The aim is to find the biaxial strain in the (0001) plane that brings the in-plane stress of Mg2Zn3Hg3S8 (P3m1) to -0.886 GPa within 0.200 GPa, using PBE calculations performed in SIESTA 5.4.2. The available runs are restricted to the settings -2, -1, +1 and +2 %.

The first run, at -2 %, gives -1.901 GPa. The last value was too low. Because more stretching needs more tensile stress, the search continued at -1 %, where the value is -0.970 GPa. The result agrees with the target of -0.886 GPa within the tolerance, so no further run is needed.